The question was which of these 9 crystals of space group R3m that contain nitrogen has a density of states near the Fermi level of 0.297 states/eV per atom, give or take 0.009 states/eV per atom. I ran the candidates one by one with LDA in VASP.

Earlier calculations give the volume per atom for each candidate:

```
candidate  volume per atom (Å³)
TiVCN                     8.890
HfTi4CN4                  9.663
HfNbCN                   11.076
ZrHfCN                   11.846
HfTiCN                   10.534
B4Sb2AsN                 13.817
Zr2Hf2C3N                12.077
Hf2Mo2C3N                10.785
CdGeN2                   13.288
```

I chose by volume per atom. In earlier results for crystals of space group R3m that contain nitrogen, crystals with a larger volume per atom mostly have a lower density of states near the Fermi level.

Zr2Hf2C3N came first, with a result of 0.161 states/eV per atom. That is too low, so I picked a crystal with a smaller volume per atom: HfTi4CN4, at 9.663 Å³. It gave 0.357 states/eV per atom. From the last two results, a linear estimate suggests a volume per atom of about 10.402 Å³. So I ran HfTiCN, whose volume per atom of 10.534 Å³ is closest. That gave 0.293 states/eV per atom. That matches 0.297 states/eV per atom within the tolerance. This is the one. It took three runs.